This search looks for the pressure that gives LiF (rock salt) a mean nearest-neighbour distance of 1.880 Å, allowing 0.006 Å. All runs are done in UPET 0.3.1 with PET-OMAD-S. The available settings are restricted to 0, 5, 10, 15 and 20 GPa.

Run 1 is made at 0 GPa. Result: 2.001 Å. With the result too high, the search turns to the side indicated by physics: pressure usually brings the atoms closer together. Accordingly, 10 GPa is run next and returns 1.929 Å. A straight line through the last two runs reaches the target at about 16.8 GPa. The nearest available setting is 15 GPa, which gives 1.902 Å. The last two runs define a straight line that meets the target at about 19.1 GPa. At 20 GPa, the nearest setting available, the result is 1.879 Å. This meets the target of 1.880 Å within the tolerance, and the search is complete after four runs.